Screening crystals of space group Fm-3m for a target band gap

Among 11 crystals of space group Fm-3m, one with a band gap of 3.20 eV to within 0.20 eV is sought. Candidates are calculated one after another, using HSEsol in the unnamed plane-wave code. Geometries were taken from a prior relaxation with PBEsol. The mean atomic mass of each candidate is already known and is listed below.

```json
[
  {"candidate": "Ba2ZrPbO6", "mean atomic mass (u)": 67},
  {"candidate": "Ba2TiSnO6", "mean atomic mass (u)": 54},
  {"candidate": "La2TiCdO6", "mean atomic mass (u)": 53},
  {"candidate": "BaCaTi2O6", "mean atomic mass (u)": 37},
  {"candidate": "Cs2SnCl6", "mean atomic mass (u)": 66},
  {"candidate": "Cs2SnBr6", "mean atomic mass (u)": 96},
  {"candidate": "Na2OsBr6", "mean atomic mass (u)": 80},
  {"candidate": "La2TiPtS6", "mean atomic mass (u)": 71},
  {"candidate": "Cs2SnI6", "mean atomic mass (u)": 127},
  {"candidate": "La2HfFeS6", "mean atomic mass (u)": 70},
  {"candidate": "Ba2ZrTiO6", "mean atomic mass (u)": 51}
]
```

For crystals of space group Fm-3m, earlier results indicate that the band gap is mostly smaller where the mean atomic mass is higher. This trend is used to select the next candidate. The search begins with La2TiPtS6, which gives 0.00 eV. As the result lies below the target, BaCaTi2O6 is chosen next for its lower mean atomic mass of 37 u. It yields 3.28 eV. With this result the target of 3.20 eV is met within the tolerance, and the search among the crystals ends here.